# Crystals of space group Pmmn with a given formation energy

Which of 11 crystals of space group Pmmn has a formation energy of -1.3997 eV/atom, within 0.1000 eV/atom? The formation energy is calculated for one candidate at a time with PBEsol in Quantum ESPRESSO.

For each candidate the mean atomic mass is known beforehand:

\begin{tabular}{lr}
\hline
candidate & mean atomic mass (u) \\
\hline
Ag3Au & 130.1 \\
SnPbOF2 & 76.0 \\
Ca2Mg2OF6 & 23.5 \\
MgZnO2 & 30.4 \\
HfTiO4 & 48.4 \\
MgHgO2 & 64.2 \\
NiPd & 82.6 \\
SrCu2O3 & 43.8 \\
Ni3Sb & 74.5 \\
MgCdO2 & 42.2 \\
Ta3CuO8 & 61.2 \\
\hline
\end{tabular}

Earlier results for crystals of space group Pmmn show that those with a higher mean atomic mass mostly have a higher formation energy, which guides the choice of candidates. The first candidate, Ag3Au, gives a formation energy of -0.0351 eV/atom. To lower the result, NiPd, with a lower mean atomic mass of 82.6 u, is calculated next: 0.0461 eV/atom. With NiPd the result moved away from the target, so mean atomic mass is an imperfect guide. To lower the result, HfTiO4, with a lower mean atomic mass of 48.4 u, is calculated next: -3.2849 eV/atom. A straight line through the last two results puts the target at a mean atomic mass of about 67.8 u. Of those left, MgHgO2 comes nearest (64.2 u) and gives -1.4342 eV/atom. This crystal meets the criterion, and the search concludes after four runs.